A screen of crystals that contain indium for a target formation energy

The question here is which of 13 crystals that contain indium has a formation energy of −1.039 eV/atom to within 0.040 eV/atom. We calculate the formation energy candidate by candidate with SevenNet-l3i5, using SevenNet.

The mean nearest-neighbour distance of each candidate is known from earlier calculations and is listed below.

\begin{tabular}{lr}
\hline
candidate & mean nearest-neighbour distance (Å) \\
\hline
InAgO2 (R-3m) & 2.14 \\
Y2InN3 (Immm) & 2.40 \\
InAg3Au (R3m) & 2.93 \\
Al3Ga2InAs6 (Cm) & 2.50 \\
InAgSe (P4/mmm) & 2.84 \\
YInSi2O7 (C2) & 1.75 \\
Ga4In2As5P (Pm) & 2.48 \\
In3SbAs2 (I-4m2) & 2.73 \\
AlGaIn4As6 (Cm) & 2.55 \\
In8SbN7 (Cm) & 2.23 \\
AlIn3Sb2P2 (R3m) & 2.65 \\
AlGa3In2N6 (P3m1) & 1.98 \\
In3AuP2Te2 (P-4m2) & 2.67 \\
\hline
\end{tabular}

For crystals that contain indium, earlier results indicate that the formation energy is mostly higher where the mean nearest-neighbour distance is larger. We rely on this when choosing candidates. Calculating InAg3Au first, we find a formation energy of 0.019 eV/atom. To bring the result down, we pick a crystal with a smaller mean nearest-neighbour distance, namely Ga4In2As5P (2.48 Å), and obtain −0.312 eV/atom. This is too high, so we turn to a crystal with a smaller mean nearest-neighbour distance: InAgO2, whose mean nearest-neighbour distance is 2.14 Å. It gives −1.059 eV/atom. This is close enough to −1.039 eV/atom to satisfy the tolerance, and we take this crystal as the result.